We search 11 crystals that contain calcium for one with an effective hole mass of 0.38 mₑ, within 0.03 mₑ, computing candidates one by one with LDA in FLEUR MaX-R8.1. The structures had been relaxed beforehand with PBEsol. The table below lists the band gap for each candidate, as known from earlier calculations.

\begin{tabular}{lr}
\hline
candidate & band gap (eV) \\
\hline
SrCaSn2O6 (Fm-3m) & 1.5 \\
CaTe (rock salt) & 1.3 \\
CaF2 (fluorite) & 7.0 \\
Ca4As2Se (P-6m2) & 1.0 \\
Ca3PN (Pm-3m) & 0.7 \\
CaMgO2 (R-3m) & 4.3 \\
Ca3BiN (Pm-3m) & 0.3 \\
CaSe (rock salt) & 1.8 \\
Ca2ZnN2 (I4/mmm) & 0.7 \\
CaO (rock salt) & 3.5 \\
CaPbS2 (R-3m) & 1.6 \\
\hline
\end{tabular}

Guiding the search is a trend seen earlier in crystals that contain calcium, whose members with a larger band gap mostly show a larger effective hole mass.

First up is Ca3PN: 0.22 mₑ. Below target, so we choose a larger band gap. CaTe (1.3 eV) gives 0.30 mₑ. The linear estimate from the last two results is a band gap of about 1.9 eV. CaSe, with 1.8 eV, is nearest among those left and gives 0.37 mₑ. Here the search ends, since this is the crystal that was looked for.